Setting biaxial strain in the (0001) plane to reach a chosen minimum direct gap in Si5GeN8 (R-3m)

This brief records a search for the biaxial strain in the (0001) plane that brings the minimum direct gap of Si5GeN8 (R-3m) to 1.894 eV, to within 0.020 eV, using GFN1-xTB as implemented in tblite. Only the settings 0, +0.8, +1.6 and +2.4 % are accessible to the calculations.

The first run, at 0 %, gives 2.217 eV. An extreme setting was used for the first run, and the resulting value exceeded the target. The remaining settings all lie on one side of it. Of these, +1.6 % came next and gave 1.900 eV. This lies within the tolerance, and the search ends here.